Bismuth-doped crystals: looking for a given change in volume per atom

This search goes through 10 bismuth-doped crystals to find one with a change in volume per atom of 0.49 % within 0.07 %. Candidates are calculated one by one using LDA in CP2K.

Earlier calculations give the distance to the site's neighbours for each of the candidates, as listed below.

```
candidate  crystal structure                      defect  mean distance to neighbours (Å)
Si5C3                     Pm  Bi-doped, cell of 32 atoms                           2.2233
Si7Ge3                    Cm  Bi-doped, cell of 30 atoms                           2.6311
MgPb2                  P-6m2  Bi-doped, cell of 24 atoms                           3.3185
GeSn                    P3m1  Bi-doped, cell of 24 atoms                           2.8422
SiGe2                  I-4m2  Bi-doped, cell of 30 atoms                           2.6681
TiSn3Se8               P-3m1  Bi-doped, cell of 36 atoms                           2.8185
MgSc2Se4            I4_1/amd  Bi-doped, cell of 28 atoms                           2.7432
GeSb2Te4                R-3m  Bi-doped, cell of 28 atoms                           3.1212
Si3Ge3Sn2               P3m1  Bi-doped, cell of 32 atoms                           2.6535
Ge2As2Te5              P-3m1  Bi-doped, cell of 36 atoms                           3.0539
```

Among bismuth-doped crystals, a larger distance to the site's neighbours mostly goes with a smaller change in volume per atom, according to earlier results. That helps us decide which candidate to try.

The search begins with Bi-doped GeSb2Te4. Its change in volume per atom is 0.74 %.

That is too high, so we move to a crystal with a larger distance to the site's neighbours: Bi-doped MgPb2, at 3.3185 Å. It gives 0.48 %.

That matches the target within the tolerance, and the search ends with this crystal.